At which strain along [11-20] under uniaxial stress does the density of AlCuAg2 (P3m1) reach 8.239 g/cm³, within 0.005 g/cm³? Calculations with PET-MAD-S 1.6 in UPET 0.3.1 can answer this. Runs were possible at a fixed set of settings only. These were -1.6, -0.8, 0, +0.8 and +1.6 %.

At 0 %, the calculation gives 8.250 g/cm³. It is known that stretching a crystal usually lowers its density. With the value too high, the search turns to +0.8 %. The result there is 8.226 g/cm³. The search ends without a match. The target of 8.239 g/cm³ lies between the results for 0 % and +0.8 %, two neighbouring settings. Neither result is within the tolerance. The closest is 0 %, with 8.250 g/cm³. A straight line between the two results reaches the target at about +0.37 %.